The aim is to find the pressure that brings the mean nearest-neighbour distance of Pd2Si (P-62m) to 2.4779 Å, to within 0.0010 Å. Calculations use rev-vdW-DF2 in CP2K 2026.2. Any run has to use one of 0, 2.5, 5 and 7.5 GPa.

We start at 0 GPa and obtain 2.4855 Å. The value so far is too high. Since pressure usually brings the atoms closer together, the next run uses 5 GPa, which gives 2.4696 Å. The linear estimate from the last two runs is about 2.4 GPa. At 2.5 GPa, the nearest setting available, the result is 2.4773 Å. Since this falls within the tolerance, no further run is needed.